Which pressure brings the density of W (bcc) to 19.744 g/cm³? We accept anything within 0.030 g/cm³. To find out, we run PBEsol in Quantum ESPRESSO. There are runs at 0, 4, 8 and 12 GPa. Those are the only settings we can use.

At 0 GPa, the first run gives 19.494 g/cm³. The value came out too low. What we know is that pressure raises the density. So 8 GPa is the sensible next step. It gives 19.950 g/cm³. Use the last two points for a linear estimate. That gives about 4.4 GPa. The available setting nearest to it is 4 GPa, with 19.727 g/cm³. This meets the target 19.744 g/cm³ within the tolerance. No more runs are needed.